**Finding the strain along [100] under uniaxial stress that gives a target mean nearest-neighbour distance for Ti3Al3RhRu5 (P4mm)**

The aim is the strain along [100] under uniaxial stress at which Ti3Al3RhRu5 (P4mm) has a mean nearest-neighbour distance of 2.623 Å (tolerance 0.001 Å). Runs were done with PET-OMat-S in UPET 0.3.1. The setting can only take the values 0, +1.5, +3 and +4.5 %.

At 0 % the result is 2.610 Å. Current result: too low. Stretching a crystal usually moves its atoms apart, so the correction points one way, and +1.5 % is the next run. It gives 2.616 Å. From a linear estimate the target lies at about +3.2 %, so next is +3 %, the closest available. It gives 2.623 Å. The target was 2.623 Å, and this result is within the tolerance, which ends the search.